To find the share of Y replaced by Ni at which the lattice parameter a of YAl (CsCl type) comes to 3.517 Å (within 0.020 Å), I ran PBEsol calculations in VASP. Keep in mind that calculations could only be done for 0, 25, 75 and 100 %.

A first run at 0 % yields 3.564 Å.

With the first run at the end of the range already too high, the search could only move one way. Running 75 % gave 3.089 Å.

The runs at 0 % and 75 % fall on either side of the target. Going to 25 %, between the two, gives 3.450 Å.

Neither 0 % nor 25 % gets within tolerance, although 3.517 Å lies between their results and no setting sits between them. Best of the two is 0 % with 3.564 Å. Linear interpolation suggests the target corresponds to about 10 %.